### Looking through crystals that contain lithium for a suitable volume per atom

The question here is which of 11 crystals that contain lithium has a volume per atom of 22.3 Å³, within 0.5 Å³. The volume per atom is calculated one candidate at a time with vdW-DF-cx in SIESTA.

For every candidate, the mean atomic mass is already available, as shown below.

```
candidate  structure  mean atomic mass (u)
LiI         wurtzite                    67
LiBiSO        P4/nmm                    66
LiMgPdSn       F-43m                    64
LiTaO3           R-3                    47
Li5In3O4        C2/m                    37
NaLi2P       Heusler                    17
LiMgAuSn       F-43m                    87
LiNbO3          P4mm                    30
LiZrAlPd       F-43m                    58
LiZrPb2       P4/nmm                   128
Li2TaSbO6         R3                    41
```

For crystals that contain lithium, previous calculations suggest that a higher mean atomic mass usually goes together with a larger volume per atom. The search made use of this trend.

The first candidate is NaLi2P, and its volume per atom comes out as 15.7 Å³. This is too low, so the next candidate has a higher mean atomic mass: LiTaO3, with 47 u. It gives 11.2 Å³. With LiTaO3, the value moved away from the target instead of closer, which shows that the mean atomic mass does not decide everything. The search therefore continues. Since the result is below the target, a crystal with a higher mean atomic mass is chosen next. This is LiMgAuSn, whose mean atomic mass is 87 u, and it gives 18.6 Å³. The value is too low. The next choice is therefore LiZrPb2, which has a higher mean atomic mass of 128 u, and its result is 22.6 Å³. This result is close enough to the target of 22.3 Å³, so the search ends with this crystal after four runs.